**Which biaxial strain in the (001) plane gives Sb4Se3S3 (P2_1/m) the wanted in-plane stress**

We search for the biaxial strain in the (001) plane that brings the in-plane stress of Sb4Se3S3 (P2_1/m) to 0.3 GPa, allowing 0.1 GPa, using r2SCAN+D3(BJ) in VASP. Only the settings -1, -0.5, +0.5 and +1 % can be computed, and the search is restricted to them.

At +1 %, the first result is 0.7 GPa.

The current result is too high, and more stretching needs more tensile stress. The search accordingly continues with -0.5 % and obtains -0.4 GPa.

From the last two runs, a linear estimate gives +0.45 %. At +0.5 %, the closest available setting, the result is 0.4 GPa.

That meets the target of 0.3 GPa within the tolerance. The search ends after three runs.